Problem: from 15 sheets that contain bismuth, find a crystal with an ionisation energy of 6.33 eV (tolerance 0.09 eV). The ionisation energy is computed with PBE+D3(BJ) in GPAW for one candidate at a time.

The table below gives the mean nearest-neighbour distance of every candidate, taken from earlier calculations.

```json
[
  {"candidate": "Bi4Te5Se", "form": "single layer", "mean nearest-neighbour distance (Å)": 3.027},
  {"candidate": "Bi2Sb4Te6Se3", "form": "single layer", "mean nearest-neighbour distance (Å)": 2.980},
  {"candidate": "Bi5SbTe8Se", "form": "single layer", "mean nearest-neighbour distance (Å)": 3.050},
  {"candidate": "Bi4Te2Se3S", "form": "2 layers", "mean nearest-neighbour distance (Å)": 2.923},
  {"candidate": "BiIO", "form": "2 layers", "mean nearest-neighbour distance (Å)": 2.691},
  {"candidate": "Bi2Te2S", "form": "parallel, Te over Te", "mean nearest-neighbour distance (Å)": 3.004},
  {"candidate": "Bi4BrCl3O4", "form": "single layer", "mean nearest-neighbour distance (Å)": 2.580},
  {"candidate": "InBiSe3", "form": "2 layers", "mean nearest-neighbour distance (Å)": 2.796},
  {"candidate": "Bi4Se3S3", "form": "single layer", "mean nearest-neighbour distance (Å)": 2.804},
  {"candidate": "Ta2GaBiSe8", "form": "single layer", "mean nearest-neighbour distance (Å)": 2.545},
  {"candidate": "Bi2Se2S", "form": "single layer", "mean nearest-neighbour distance (Å)": 2.873},
  {"candidate": "BiClO", "form": "single layer", "mean nearest-neighbour distance (Å)": 2.570},
  {"candidate": "MnBi2Te4", "form": "turned 180°, Te over Te", "mean nearest-neighbour distance (Å)": 2.962},
  {"candidate": "BiSb3Te2Se4", "form": "2 layers", "mean nearest-neighbour distance (Å)": 2.848},
  {"candidate": "LiBiCl4", "form": "single layer", "mean nearest-neighbour distance (Å)": 2.635}
]
```

For sheets that contain bismuth, earlier results suggest that a larger mean nearest-neighbour distance usually comes with a lower ionisation energy, so the choice follows that trend.

The search begins with InBiSe3, and the result is 5.63 eV. Since the value falls short of the target, we turn to a crystal with a smaller mean nearest-neighbour distance, LiBiCl4 (2.635 Å). Its result is 7.44 eV. A linear estimate places the target near a mean nearest-neighbour distance of 2.734 Å. The next candidate is BiIO (2.691 Å), the closest of those remaining, with a result of 6.28 eV. Its result lies within the tolerance, so this is the crystal that was looked for.